The aim was to find the biaxial strain in the (10-10) plane that brings the mean nearest-neighbour distance of Ti2C (R-3m) to 2.0881 Å, within 0.0006 Å. The calculations used PBEsol in VASP 6.6.1. Calculations are available only at -1.5, -1, -0.5 and 0 %.

The starting point was −0.5 %, which gave 2.0920 Å.

So far the result is too high. It is known that stretching a crystal usually moves its atoms apart. The search therefore moves to −1 %. There the value is 2.0877 Å. This lies within the tolerance of the target value. No further runs are needed.